At which pressure does the minimum direct gap of HgH4C3I2N (P-1) reach 2.91 eV, within 0.05 eV? Calculations with HSE12 in VASP answer this question. Structural relaxation preceded the calculations and was done with r2SCAN+D3(BJ). Runs are restricted to 0, 2, 4 and 8 GPa, and no intermediate settings can be computed.

The first run, at 8 GPa, gives 2.61 eV. Because the opening run already used the outermost setting and came out too low, the search could move in one direction only. The next run used 2 GPa, with the result 3.11 eV. A straight line through the last two runs reaches the target at about 4.4 GPa. The nearest available setting is 4 GPa, which gives 2.88 eV. Since the result falls within the tolerance of the target, the search ends.